The task is to find the pressure at which In3Ag5O4 (C2/m) has a volume per atom of 16.993 Å³, to within 0.100 Å³. The calculations use PBEsol in the unnamed plane-wave code. Only 0, 3, 6 and 12 GPa can be chosen as settings for a run.

At 0 GPa, the starting point, the result is 18.429 Å³. The value so far is too high. Since pressure lowers the volume per atom, the next run uses 3 GPa, which gives 17.621 Å³. A linear estimate from the last two runs puts the target near 5.3 GPa. We run at 6 GPa, the closest available setting, and get 17.009 Å³. This is close enough to 16.993 Å³, so the search is complete after three runs.